Calculations with r2SCAN in the unnamed code were used to locate the share of Ta replaced by V at which the gap between filled and empty levels of Ta2O5 (Pmmn) came to 2.84 eV, within 0.05 eV. Only the settings 0, 6.25, 12.5 and 25 % were available for the calculations.

The search began at 6.25 %, which gave 1.97 eV. The result fell short of the target. Since one run could not indicate the direction, a further run followed at 12.5 %, which gave 1.90 eV.

The result moved further from the target, and the search turned to the other side, at 0 %, which gave 2.86 eV. With this value within the tolerance, the search ended. Interpolating between the runs gave about 0.14 % as the setting for exactly 2.84 eV.